Searching crystals that contain sodium for a target elastic constant C11

This page follows a search among 13 crystals that contain sodium for an elastic constant C11 of 33.20 GPa, within 2.00 GPa. Each candidate gets its own SevenNet-0 calculation in SevenNet 0.13.0.

Previous calculations supply the mean nearest-neighbour distance for all candidates. We list them here.

```
candidate            mean nearest-neighbour distance (Å)
NaCoCuS2 (P3m1)                                   2.3920
NaSb2 (cubic Laves)                               3.3661
NaAs2 (cubic Laves)                               3.0483
Na2CdFeAs2 (P-4m2)                                2.7934
Na2LiAlF6 (Fm-3m)                                 2.0189
NaPbO2 (P4/mmm)                                   2.2808
Na2Hf3Cl8 (R-3m)                                  2.6272
NaBiTeSe (R3m)                                    3.0657
Na2TaNbS6 (R3)                                    2.3919
NaBi (P4/mmm)                                     3.4209
NaBi2 (cubic Laves)                               3.5159
Na2Ag2TeSe (P4/nmm)                               2.9214
Na2Te (P6_3/mmc)                                  3.1961
```

Earlier results for crystals that contain sodium suggest a rule of thumb. If the mean nearest-neighbour distance is larger, the elastic constant C11 is mostly lower, and this steers the search. For NaBiTeSe, the first candidate, we get 51.44 GPa. This is too high, so we move to a crystal with a larger mean nearest-neighbour distance: NaSb2, with 3.3661 Å. It gives 32.81 GPa. This crystal matches the target of 33.20 GPa, and the search ends.